In this exercise we look among 11 crystals of space group R3m for one with a mean nearest-neighbour distance of 2.41 Å, within 0.02 Å. The mean nearest-neighbour distance is calculated for one candidate at a time with PBE+D3 in Quantum ESPRESSO 7.5.

The mean atomic mass of every candidate is known in advance and is given in the following table.

| candidate | mean atomic mass (u) |
|---|---|
| Zn2TeSe | 84.33 |
| Cd2TeSe | 107.85 |
| AlInP2 | 50.94 |
| MgZnO2 | 30.42 |
| Hg2TeSe | 151.94 |
| Sb2TeSe2 | 105.81 |
| AlGaSbAs | 73.35 |
| BiSbTe3 | 142.71 |
| AlSbP2 | 52.67 |
| GaInS2 | 62.17 |
| GaInSe2 | 85.62 |

For crystals of space group R3m, earlier results suggest that a higher mean atomic mass mostly goes with a larger mean nearest-neighbour distance. This trend helps us decide which candidate to try next.

We start with Sb2TeSe2, whose mean nearest-neighbour distance comes out as 2.92 Å. The result lies above the target. Following the rule of thumb, we pick a crystal whose mean atomic mass is lower, namely MgZnO2 (30.42 u), and obtain 1.98 Å. From the last two results, a linear estimate gives a mean atomic mass of roughly 64.91 u. Among the candidates left, GaInS2 is nearest with 62.17 u. The result is 2.45 Å. A straight line through the last two results puts the target at a mean atomic mass of about 59.47 u. Of the candidates left, AlSbP2 is closest, at 52.67 u. It gives 2.43 Å. That makes this crystal the one sought, and no further candidates need to be checked.